# Searching crystals of space group R-3m for a target entropy at 298 K

The runs below search 10 crystals of space group R-3m for one with an entropy at 298 K of 12.16 J/(K·mol of atoms), within 1.00 J/(K·mol of atoms). Candidates are taken in turn, and each is calculated with PET-OMAD-S in UPET. Values of the volume per atom for all candidates, taken from earlier calculations, appear in the following table.

| candidate | volume per atom (Å³) |
|---|---|
| K4HgP2 | 34.7 |
| Zr2VB6 | 9.3 |
| Pd | 14.6 |
| Ni3Pb2S2 | 17.3 |
| K4CdAs2 | 37.4 |
| Nb2VB6 | 8.7 |
| K4ZnP2 | 33.2 |
| Sc2AlInN4 | 10.8 |
| Al3Ag | 16.2 |
| K4CdP2 | 35.0 |

Among crystals of space group R-3m, earlier results indicate that a larger volume per atom mostly goes with a higher entropy at 298 K, so the search was steered by the volume per atom of each candidate. For K4ZnP2, the first crystal tried, the result is 41.61 J/(K·mol of atoms). The result is too high. A crystal with a smaller volume per atom is chosen next, namely Nb2VB6, with 8.7 Å³, and the calculation gives 12.84 J/(K·mol of atoms). This crystal is therefore the one the search was looking for, found after two runs.